Finding a crystal with a wanted volume per atom among crystals that contain nitrogen

Using rVV10 in the unnamed code, I calculated the volume per atom for one candidate at a time, to find which of 12 crystals that contain nitrogen reaches 13.322 Å³ within 0.100 Å³.

The table below lists the mean atomic mass of each candidate, which was known beforehand:

```
candidate      structure  mean atomic mass (u)
InBN2               C2/m                 38.41
PdH12C12N2Cl4        P-1                 13.95
B3SbN4             P-6m2                 26.28
B2SbN              P-3m1                 39.35
H3Se2C4NO            P-1                 21.73
AgCSN             P2_1/m                 41.49
ScB5N6             P-6m2                 15.25
Al5InAsN5           P3m1                 32.89
ScB2N3              C2/m                 18.10
YAl2B3N6           P-6m2                 21.61
GaB2N3              Fmm2                 22.23
TaNbCN              Pmm2                 74.97
```

For crystals that contain nitrogen, earlier results indicate that the volume per atom is mostly larger where the mean atomic mass is higher. The choice of candidates followed this.

The first calculation, for ScB2N3, gave 9.146 Å³.

As the value was too low, I moved to AgCSN, whose mean atomic mass of 41.49 u is higher. It gave 19.058 Å³.

A straight line through the last two results puts the target at a mean atomic mass of about 27.95 u. Of the candidates left, B3SbN4 comes nearest, at 26.28 u, and it gave 11.646 Å³.

The last two results, taken on a straight line, point to a mean atomic mass of about 29.72 u. With 32.89 u, Al5InAsN5 comes nearest of the remaining candidates, and its result was 13.265 Å³.

This is the crystal sought. The search took four runs in total.